## Biaxial strain in the (001) plane as a handle on the strain normal to the plane of DyPtBi (half-Heusler)

So, for DyPtBi (half-Heusler), we're looking for the biaxial strain in the (001) plane where the strain normal to the plane comes out at -0.756 %, within 0.080 %. Each run is a PET-OMat-S calculation in UPET. Before guessing, remember that the setting can only be -1, -0.5, +0.5 and +1 %, because those are the runs we are able to do.

First we try -1 %, which gives 0.845 %. So far the result is too high. We know that a crystal that is stretched in a plane usually gets thinner across it. That points us to +0.5 %, which comes out at -0.409 %. A straight line through the last two runs hits the target at about +0.92 %. The nearest available setting is +1 %, and there we get -0.807 %. That is within the tolerance, so we stop.